For GaB4P2N3 (R3m), the biaxial strain in the (0001) plane is varied until the mean nearest-neighbour distance is within 0.0007 Å of 1.6733 Å. The runs use PBEsol in VASP. Results can be obtained for 0, +1, +2 and +3 %, and for no setting in between or beyond.

The initial run is at 0 %. It gives 1.6689 Å. So far the result is too low. It is known that stretching a crystal usually moves its atoms apart. This points to +2 % as the next setting, and it gives 1.6783 Å. A straight line through the last two runs reaches the target at about +0.9 %. The nearest available setting is +1 %, which gives 1.6736 Å. This is within the tolerance, and the search ends here.

The table lists the runs above in the sequence in which they were made.

```
strain (%)  mean nearest-neighbour distance (Å)
0                                        1.6689
2                                        1.6783
1                                        1.6736
```